The aim here is to find the pressure at which Ta2O5 (I4/mmm) attains a volume per atom of 16.074 Å³, to within 0.100 Å³. The answer comes from calculations with MACE-MPA-0, run in MACE. Calculations are available only at the following settings: 0, 5, 10 and 20 GPa.

An initial run is made at 0 GPa, and it gives 18.965 Å³. It is well established that pressure lowers the volume per atom. As the current result was too high, the setting 5 GPa was the sensible next choice, and it returned 18.328 Å³.

A straight line through the previous two results meets the target at approximately 22.7 GPa. Running at the nearest available setting, 20 GPa, gives 16.086 Å³. With this result inside the tolerance, the search is complete after three runs.